## Determination of the biaxial strain in its plane required for a target minimum direct gap in ZnH2O2 (single layer)

For ZnH2O2 (single layer), the biaxial strain in its plane required to bring the minimum direct gap to 2.298 eV, within 0.005 eV, was established by a series of PBEsol calculations with GPAW. No runs are possible at settings other than 0, +0.5, +1 and +2 %.

A first run at +2 % gave 2.353 eV.

The first run sat at the edge of the available settings and exceeded the target. The search therefore moved inward to +1 %, where the result was 2.300 eV.

With this value, the target is reproduced within the tolerance, and the search was terminated.